Which of 12 crystals of space group P-6m2 has an elastic constant C33 of 60 GPa, within 3 GPa? I calculate the elastic constant C33 with PET-OMat-S+D3(BJ) in UPET, one candidate at a time.

The table shows the formation energy of the candidates, taken from earlier calculations.

| candidate | formation energy (eV/atom) |
|---|---|
| GaTlSeS | -0.3529 |
| CsZnSb | -0.3168 |
| WMo3Se2S6 | -0.8912 |
| GaTlTeSe | -0.2372 |
| Ba3Se2S | -2.0686 |
| Ca3Se2S | -2.1038 |
| Sr3Se2S | -2.1168 |
| GaInSeS | -0.5499 |
| MoTeSe | -0.4589 |
| La2Se2S | -1.8082 |
| WMoTe2Se2 | -0.3577 |
| CsZnP | -0.3907 |

Earlier results on crystals of space group P-6m2 link a higher formation energy to a lower elastic constant C33 in most cases, and I rely on that when picking candidates.

1. I start with Ba3Se2S, whose elastic constant C33 comes out as 78 GPa.
2. That is too high, so I turn to a crystal with a higher formation energy: La2Se2S, whose formation energy is -1.8082 eV/atom. It gives 119 GPa.
3. The rule of thumb fails for La2Se2S: its result lies further from the target. So the formation energy is only part of the picture, and I keep searching. To bring the value down, I go to a crystal with a higher formation energy: GaTlTeSe (-0.2372 eV/atom). It gives 46 GPa.
4. From the last two results, a straight line suggests a formation energy near -0.5385 eV/atom. I take GaInSeS, the nearest of those left at -0.5499 eV/atom, and obtain 37 GPa.
5. Contrary to the rule of thumb, GaInSeS takes the value further from the target. Evidently the formation energy does not decide everything, and I continue. To bring the value up, I go to a crystal with a lower formation energy: WMo3Se2S6 (-0.8912 eV/atom). It gives 62 GPa.

This is the crystal I was looking for, so the search ends here.